Which of these 11 crystals of two elements has a mean nearest-neighbour distance of 1.3763 Å, within 0.0300 Å? I calculated the mean nearest-neighbour distance one candidate at a time with LAK in VASP 6.6.1.

Each candidate's mean atomic mass is already available. The list:

| candidate | structure | mean atomic mass (u) |
|---|---|---|
| Si3C | P3m1 | 24.1 |
| Al3Pt | P2/m | 69.0 |
| SiGe | P-6m2 | 50.4 |
| V3Si | Pm-3n | 45.2 |
| Cr3Mo | Fm-3m | 63.0 |
| Y2O3 | P-3m1 | 45.2 |
| NiPt | CsCl type | 126.9 |
| PtSb | zinc blende | 158.4 |
| Si3N4 | I-43d | 20.0 |
| CO2 | P6_422 | 14.7 |
| ReB2 | P6_3/mmc | 69.3 |

Guide for the choice: in earlier results for crystals of two elements, those with a higher mean atomic mass mostly also have a larger mean nearest-neighbour distance.

First candidate: NiPt. Its mean nearest-neighbour distance comes out at 2.6022 Å.

The result is above the target, so the next candidate should have a lower mean atomic mass. CO2 has 14.7 u and comes out at 1.3910 Å.

That matches the target of 1.3763 Å, and the search is done after two runs.